Question: at which pressure does the density of TaN (P-62m) reach 14.51 g/cm³, within 0.02 g/cm³? I answer it with r2SCAN calculations in the unnamed code. My calculations are restricted to 0, 3, 6 and 9 GPa, so the answer has to come from those runs.

Starting point: 3 GPa, giving 14.38 g/cm³. The value so far is too low. Since pressure raises the density, I moved to 9 GPa, which gives 14.63 g/cm³. Taking the last two points as a straight line puts the target at roughly 6.1 GPa, so I go to 6 GPa, the nearest setting. It gives 14.51 g/cm³. That is within the tolerance, so I stop here after three runs.

For reference, here are all the runs, in the order I ran them.

```
pressure (GPa)  density (g/cm³)
3                         14.38
9                         14.63
6                         14.51
```